Calculations with PET-OMAD-S in UPET search 10 crystals that contain aluminium for a formation energy of -0.395 eV/atom, within 0.030 eV/atom. One candidate is calculated at a time.

The volume per atom of every candidate is known from earlier calculations. It is listed in the following table.

| candidate | structure | volume per atom (Å³) |
|---|---|---|
| AlIn2P3 | Imm2 | 23.59 |
| TaAl4W | Cmmm | 15.50 |
| Al3GaTe4 | I-42m | 25.99 |
| AlMoN2 | P3m1 | 11.02 |
| Al2Ga3InP6 | P3m1 | 21.08 |
| Al2Ga3As2P3 | Cm | 21.21 |
| Ti6AlInC2 | Pmma | 14.50 |
| Ti4AlInC2 | P-6m2 | 14.14 |
| Ti2AlPt2As | Pmn2_1 | 15.41 |
| Al5GaP6 | Pmm2 | 20.41 |

In crystals that contain aluminium, the volume per atom and the formation energy mostly rise together, as earlier results show. Those with a larger volume per atom thus tend to have a higher formation energy. This guided the search. Ti6AlInC2 is calculated first. Its formation energy comes out as -0.637 eV/atom. The result is too low. The next crystal, Al5GaP6, has a larger volume per atom of 20.41 Å³. It yields -0.540 eV/atom. This is too low. A crystal with a larger volume per atom is next. This is AlIn2P3, with a volume per atom of 23.59 Å³. It gives -0.320 eV/atom. By a linear estimate, the target lies at a volume per atom of about 22.51 Å³. The nearest candidate left is Al2Ga3As2P3 (21.21 Å³). It gives -0.414 eV/atom. This crystal is the one sought. The search needed four runs in total.